# Pressure as a control on the lattice parameter a of SrCaPI (Pmm2)

Goal: a lattice parameter a of 4.5361 Å for SrCaPI (Pmm2), within 0.0100 Å, by choice of pressure. The runs are done with MACE-MPA-0 in MACE 0.3.16. The calculations can be set up for the following settings and no others: 0, 1.5, 3 and 4.5 GPa.

The search begins at 0 GPa, with a result of 4.8175 Å. The value so far is too high. Since pressure usually shortens the lattice parameters, the next run uses 1.5 GPa. It gives 4.7150 Å.

The linear estimate from the last two runs is about 4.1 GPa. We use the closest setting, 4.5 GPa, and get 4.5340 Å. This meets the target of 4.5361 Å within the tolerance, and the search stops.